We searched 11 crystals of space group I4/mmm that contain platinum for one with a Debye temperature of 337.7 K (within 8.0 K). Candidates were calculated one after another with PET-OMat-S in UPET 0.3.1. The volume per atom of each candidate was already known from earlier calculations and is listed below.

```
candidate,volume per atom (Å³)
Cd2Pt10AsP,16.44
Mn4Pt5,15.10
V8Pt,13.61
Co2NiPt5,14.06
Cu8Pt,12.29
Pd5Pt3,15.34
Pt5Ir4,15.09
Al2NiPt5,14.51
Al8CoNiPt2Ru4,13.43
VPt8,15.26
Al2Ni5Pt,11.98
```

The choice followed earlier results for crystals of space group I4/mmm that contain platinum, in which a larger volume per atom was mostly accompanied by a lower Debye temperature. First calculated was Pt5Ir4, with a Debye temperature of 293.3 K. Since the result was too low, we chose Al2NiPt5, with a smaller volume per atom (14.51 Å³). Its result was 314.9 K. A linear estimate gave about 13.90 Å³ for the volume per atom. The closest candidate left was Co2NiPt5, with 14.06 Å³, and it came out at 317.5 K. This was too low, so a crystal with a smaller volume per atom came next: V8Pt, whose volume per atom is 13.61 Å³. It gave 368.4 K. No crystal was found. The rule used for the search, together with the results up to that point, placed the required volume per atom between 13.61 Å³ and 14.06 Å³. None of the remaining candidates had a value there. Of the crystals computed, Co2NiPt5 came closest, with 317.5 K.